# Control of the volume per atom of InGaZnO4 (R3m) through the biaxial strain in the (0001) plane

I searched for the biaxial strain in the (0001) plane at which the calculated volume per atom of InGaZnO4 (R3m) equals 11.94 Å³ within 0.02 Å³. All runs used PET-OMAD-S in UPET. I could run the calculations only at the following settings: -2, -1, 0, +1 and +2 %.

The first run, at 0 %, gave 11.70 Å³. It is known that stretching a crystal usually gives it more volume. Because the current value was too low, this pointed to +1 % as the next setting, and the run there gave 11.82 Å³. A linear estimate from the last two results puts the target near +2.0 %. I used the closest available setting, +2 %, which gave 11.93 Å³. With this value inside the tolerance, I ended the search, having made three runs.